### Matching a target minimum optical phonon frequency within a set of crystals of space group I4mm

The task: find, among 12 crystals of space group I4mm, one with a minimum optical phonon frequency of 66.3 cm⁻¹, to within 4.0 cm⁻¹. Each candidate is calculated separately with PET-OMat-S in UPET 0.3.1.

Here is the bulk modulus for each candidate, taken from earlier calculations.

| candidate | bulk modulus (GPa) |
|---|---|
| Mn2Co3Ni2 | 96 |
| Cu2AgAuSn2 | 80 |
| NaRhGe3 | 70 |
| VWSi | 216 |
| Ti7C3N4 | 256 |
| NiCu4Ag2 | 126 |
| MgRhGe3 | 82 |
| Fe2Co2Ni | 167 |
| Ti2NbCN2 | 261 |
| CoPdRuSi6 | 144 |
| SrNiGe3 | 73 |
| TiCoNiSi6 | 138 |

Earlier results for crystals of space group I4mm give a useful rule. A higher bulk modulus mostly comes with a higher minimum optical phonon frequency. So the bulk modulus guides the choice. First candidate: Ti2NbCN2. Result: 172.6 cm⁻¹. Too high. We move to a lower bulk modulus and pick MgRhGe3, whose bulk modulus is 82 GPa. This gives 64.4 cm⁻¹. This crystal meets the target of 66.3 cm⁻¹. The search ends after two runs.